At what biaxial strain in the (001) plane does the volume per atom of Mg2ZnO3 (C2/m) reach 9.90 Å³, to within 0.02 Å³? Calculations with PBE in VASP 6.6.1 answer the question. The choice is limited, as the calculations can be carried out only at -1.5, -0.75, 0, +0.75 and +1.5 %.

Starting at 0 %, we obtain 9.79 Å³. So far the value is too low. Since stretching a crystal usually gives it more volume, the next setting to try is +0.75 %, which gives 9.90 Å³. Close enough to the target of 9.90 Å³, that result ends the search.